Searching crystals of the Cu3Au type that contain gold for a chosen density

One by one, 12 crystals of the Cu3Au type that contain gold can be calculated with LDA in SIESTA 5.4.2. The question is which of them has a density of 13.094 g/cm³, within 0.200 g/cm³. The mean atomic mass of every candidate is already known and listed below.

| candidate | mean atomic mass (u) |
|---|---|
| CdAu3 | 176 |
| Ag3Au | 130 |
| Al3Au | 69 |
| ZnAu3 | 164 |
| AuRh3 | 126 |
| GaAu3 | 165 |
| Au3Pt | 196 |
| AuPd3 | 129 |
| Au3Rh | 173 |
| MgAu3 | 154 |
| Cu3Au | 97 |
| CuAu3 | 164 |

Among crystals of the Cu3Au type that contain gold, a higher mean atomic mass has mostly gone with a higher density in earlier results, and the search uses this to pick candidates.

The first candidate is Au3Rh, with a density of 18.210 g/cm³.

That is too high, so the next candidate should have a lower mean atomic mass: AuRh3, at 126 u. It gives 14.919 g/cm³.

A linear estimate from the last two results points to a mean atomic mass near 100 u. The closest remaining candidate is Cu3Au, with 97 u, and its result is 12.975 g/cm³.

This crystal meets the target, and the search stops here.